Setting the band gap of Sr2ZrHfO6 (P4/mcc) by adjusting the biaxial strain in the (001) plane

At what biaxial strain in the (001) plane does Sr2ZrHfO6 (P4/mcc) reach a band gap of 3.80 eV, to within 0.01 eV? Calculations with RPBE in VASP answer this. Before these calculations, all structures had been relaxed using PBE. Any answer must be taken from the settings that can actually be run, which are -0.75, 0, +0.75 and +1.5 %.

The first run, at 0 %, gives 3.88 eV. Too high, then, and with one run there is no telling which direction helps. A run at +1.5 % follows and yields 3.79 eV. The result lies within the tolerance, which ends the search after two runs.